The biaxial strain in the (0001) plane that gives AlGaO3 (R3c) a chosen mean nearest-neighbour distance

At which biaxial strain in the (0001) plane does the mean nearest-neighbour distance of AlGaO3 (R3c) reach 1.882 Å? A deviation of 0.002 Å is allowed. The runs use PBE in Quantum ESPRESSO 7.5. The settings at which a calculation may be performed are restricted to -3, -2, -1 and 0 %.

The first result is 1.902 Å. It comes from the run at 0 %.

So far the result was too high. It is known that stretching a crystal usually moves its atoms apart. That pointed to -1 % as the next setting. The run gave 1.891 Å.

Draw a straight line through the last two results. It meets the target near -1.8 %. The closest setting is -2 %, which gives 1.881 Å.

The target is met within the tolerance. That ends the search after three runs.